### Finding the pressure that gives TlPbI2Br (Pmmm) a chosen volume per atom

For TlPbI2Br (Pmmm), we look for the pressure that brings the volume per atom to 39.858 Å³, allowing a tolerance of 0.200 Å³. Each run is an r2SCAN calculation in VASP 6.6.1. We are restricted here to a fixed set of settings, namely 0, 0.5, 1, 1.5 and 2 GPa.

We begin at 0 GPa, which gives 43.089 Å³. The result is too high. Physics helps with the next choice here: pressure lowers the volume per atom. Following this, we move to 0.5 GPa, which gives 41.906 Å³. A linear estimate from the last two runs points to about 1.37 GPa. The nearest setting we can use is 1.5 GPa, and it gives 39.989 Å³. The result is within the tolerance of the target value, so no further runs are needed. In total the search took three runs.